### Tuning the volume per atom of AlIn3Sb2As2 (C2) by biaxial strain in the (100) plane

The question is at which biaxial strain in the (100) plane the volume per atom of AlIn3Sb2As2 (C2) comes to 30.6 Å³ to within 0.1 Å³. It is answered by calculations with r2SCAN in VASP 6.6.1. No setting other than -1.6, -0.8, 0, +0.8 and +1.6 % can be used in the runs.

At 0 % the first result is 30.1 Å³. The current result is too low. It is known that stretching a crystal usually gives it more volume, so the search moves to +1.6 %, where the value is 30.6 Å³. The value is within the tolerance, which ends the search after two runs.